Effect of biaxial strain in the (100) plane on the minimum direct gap of Si2GeO6 (C222)

To find the biaxial strain in the (100) plane that gives Si2GeO6 (C222) a minimum direct gap of 4.513 eV (within 0.020 eV), we ran a series of PBEsol calculations in VASP 6.6.1. Only the settings 0, +1.2, +2.4 and +3.6 % can be used here, so any value in between has to be judged from these runs.

We start at +3.6 %. This gives 4.152 eV.

Starting from an extreme setting, the first result was too low. Settings on that side are exhausted by definition, so we move inward to +1.2 %. The result there is 4.514 eV.

This falls inside the tolerance, so no further runs are needed. In total the search took two runs.